We want the lattice parameter c of HfSn3O6 (P4/mmm) to come to 8.1399 Å, within 0.0050 Å, and ask which pressure achieves this. The answer comes from optB88-vdW calculations in CP2K 2026.2. We can carry out runs at 0, 2, 4 and 6 GPa and at no other settings.

The first run, at 0 GPa, gives 8.2034 Å.

So far the value is too high. Physics gives a clear hint here: pressure usually shortens the lattice parameters. Following that hint, we move to 2 GPa and obtain 8.1701 Å.

Drawing a straight line through the last two results, we expect the target at roughly 3.8 GPa. We run at 4 GPa, the closest available setting, and obtain 8.1382 Å.

This meets the tolerance, and no further runs are needed.